**Finding the biaxial strain in its plane that gives BiSb3Te6 (single layer) the wanted electron affinity**

Our goal here: an electron affinity of 4.616 eV for BiSb3Te6 (single layer), within 0.020 eV, by choosing the right biaxial strain in its plane. All runs are done with HSEsol in VASP 6.6.1. All structures used here were first relaxed with PBE. The available settings are 0, +1, +2 and +3 %. Nothing in between can be computed.

Our starting point is +3 %, with a result of 4.916 eV. The first run, at the outermost setting, gave a value that is too high. With that, the search can only move in one direction. Next comes +1 %, with a result of 4.622 eV. That falls within the tolerance, so the search is finished.